Problem: at which strain along [1-100] under uniaxial stress does the volume per atom of MgAl (R-3m) reach 19.333 Å³, to within 0.005 Å³? This is answered by calculations with EAM in LAMMPS 22 Jul 2025. Restrict the search to 0, +0.5, +1 and +1.5 %, since these are the only settings at which runs can be carried out.

The first run, at +0.5 %, gives 19.275 Å³.

The current result is too low. Given that stretching a crystal usually gives it more volume, +1.5 % is the sensible next choice, and it yields 19.336 Å³. This falls within the tolerance, which ends the search.